Question: which of 14 crystals that contain gold has a transverse speed of sound of 1.49 km/s, within 0.02 km/s? The transverse speed of sound is calculated with EAM in LAMMPS 22 Jul 2025, one candidate at a time. The mean atomic mass of each candidate is already known:

```
candidate,structure,mean atomic mass (u)
FeAu3,Cu3Au type,162
Ni3Au,Cu3Au type,93
AuPd4,R-3m,125
Ag3Au2,R-3m,144
Ag2Au2Pt,P2/m,161
FeAuPd6,P4/mmm,111
Cu7Au,Fm-3m,80
Ag4Au,R-3m,126
AgAu2Pt,P2/m,174
AuPd3,Cu3Au type,129
Ni2Cu3Au3,P2/m,112
FeCo2Ni4Au,Pmm2,76
Cu7Au,P-6m2,80
CoCuAu2,C2/m,129
```

In earlier results for crystals that contain gold, mean atomic mass and transverse speed of sound mostly move in opposite directions, with a higher mean atomic mass corresponding to a lower transverse speed of sound. Candidates are chosen accordingly.

The search begins with FeCo2Ni4Au, for which the calculated transverse speed of sound is 2.29 km/s.

The result is too high. AgAu2Pt, with a higher mean atomic mass of 174 u, follows and gives 1.36 km/s.

By a linear estimate, the target corresponds to a mean atomic mass of roughly 160 u. Of those left, Ag2Au2Pt, at 161 u, is the closest and yields 1.49 km/s.

This meets the target within the tolerance, and the search among the crystals ends here.